This record addresses the following question: at which biaxial strain in the (0001) plane does the density of ZrHf2TiSe8 (P-3m1) reach 6.33 g/cm³, within 0.02 g/cm³? The answer is determined by calculations with optB88-vdW in CP2K 2026.2. Results exist for the settings -2.4, -1.2, 0, +1.2 and +2.4 % only. Intermediate settings were not computed.

A first calculation at 0 % gives 6.22 g/cm³. As stretching a crystal usually lowers its density, and the value obtained so far was too low, the search continued with −1.2 %. The result was 6.33 g/cm³. This is within the tolerance, and the search ends here.